Among 10 crystals that contain calcium, one with a density within 0.1 g/cm³ of 9.2 g/cm³ is sought. Calculations with HSE06 in VASP are run for one candidate at a time. Known values of mean atomic mass for all candidates are listed here.

```
candidate          structure  mean atomic mass (u)
BaCaScTaO6             F-43m                    50
CaAlAsO               P6_3mc                    39
CaS                 P6_3/mmc                    36
Ca2HfTiO6             P4/mmm                    40
Ca4ClF7                   Pm                    27
CaPb3             Cu3Au type                   165
Ca2SnO4               I4/mmm                    38
SrCa2Te3                C2/c                    92
CaSnO3      cubic perovskite                    41
CaHF            half-Heusler                    20
```

For crystals that contain calcium, earlier results suggest that the density is mostly higher where the mean atomic mass is higher. Candidates are chosen with this in mind. A first calculation for CaSnO3 yields a density of 5.3 g/cm³. With the result too low, CaPb3 follows, having a higher mean atomic mass of 165 u. It gives 9.2 g/cm³. This crystal is the one that was looked for, found after two runs.